This search covers 10 crystals of space group I4/mmm that contain nitrogen. The goal is a longitudinal speed of sound of 6.44 km/s, within 0.10 km/s. Each candidate is calculated in turn with PBEsol in VASP 6.6.1.

The mean atomic mass is already known for each candidate. It is listed below.

```
candidate  mean atomic mass (u)
Ti2MoN3                   38.95
HfTi2N3                   52.71
Hf4CN2                   107.71
Nb3CN2                    53.12
Ti3C2N                    30.27
Ca2ZnN2                   34.71
Zr3C2N                    51.95
Hf3C2N                    95.58
Ti2MoCN2                  38.62
TiV2N3                    31.96
```

Earlier results for crystals of space group I4/mmm that contain nitrogen show a trend. Those with a higher mean atomic mass mostly have a lower longitudinal speed of sound. This trend guides the choice of candidates.

1. For Hf4CN2, the first candidate, the longitudinal speed of sound is 5.47 km/s.
2. The value falls short of the target. The search moves to a lower mean atomic mass. Hf3C2N has 95.58 u and gives 6.39 km/s.

This crystal reaches 6.44 km/s within the tolerance. The search stops here.